The question is which biaxial strain in the (0001) plane brings the density of Al2Ga6AsP7 (P3m1) to 3.60 g/cm³, with a tolerance of 0.01 g/cm³. It is answered with PET-OMat-S calculations in UPET. No runs can be made at settings other than 0, +0.75, +1.5 and +2.25 %.

The search begins at 0 %, which gives 3.74 g/cm³. The next run uses +0.75 % and gives 3.69 g/cm³. It was chosen because the value so far is too high and stretching a crystal usually lowers its density.

A linear estimate based on the last two runs gives roughly +2.10 %. The next run uses +2.25 %, nearest to that, and yields 3.60 g/cm³. This is within the tolerance, and the search ends here.